Minimum direct gap of WMoTe2S2 (single layer) versus biaxial strain in its plane: search for a target value

The aim is to find the biaxial strain in its plane at which the minimum direct gap of WMoTe2S2 (single layer) reaches 1.223 eV, within 0.020 eV. Calculations with r2SCAN in GPAW are used. Calculations are available only at 0, +1, +2 and +3 %.

A first run at 0 % gives 1.381 eV.

With the value of the first run too high at the extreme setting, the search can proceed in one direction only. It continues with +1 %, giving 1.262 eV.

The step was too small. Going further, to +2 %, gives 1.154 eV.

The target of 1.223 eV lies between the results for +1 % and +2 %, which are neighbouring settings, yet neither result is within tolerance. The search ends without a match. The nearest result, 1.262 eV, comes from +1 %. Linear interpolation places the target at about +1.4 %.